Goal: a volume per atom of 26.786 Å³, within 0.300 Å³, among 12 crystals that contain arsenic. Candidates are calculated singly with BEEF-vdW in VASP.

The table below lists the mean atomic mass of every candidate, known beforehand.

```
candidate            mean atomic mass (u)
SrMg2As2 (P-3m1)                     57.2
In6As5N (P31m)                       89.8
Al5Sb2As3 (Imm2)                     60.3
GaInAs2 (P3m1)                       83.6
In5Sb2As3 (Imm2)                    104.2
MgBePb2As4 (I-4)                     93.4
BSbAsP (R3m)                         59.6
Hg2GeSnAs2P2 (C2)                   100.5
CaBiAsO6 (P312)                      46.7
Al4Cu2AsPSe4 (C222)                  54.7
AlGaIn2As4 (P-4m2)                   78.3
Hg2GeSnAsP3 (P1)                     95.0
```

For crystals that contain arsenic, earlier results link mean atomic mass and volume per atom: where the mean atomic mass is higher, the volume per atom is mostly larger. This trend guides the choice.

We start with SrMg2As2 and obtain 25.747 Å³. Below the target: the next choice is Al5Sb2As3, with a higher mean atomic mass of 60.3 u, giving 26.264 Å³. Too low, so we move to a higher mean atomic mass. For AlGaIn2As4, with 78.3 u, the result is 26.956 Å³. The match is within the tolerance, so the search over crystals is complete.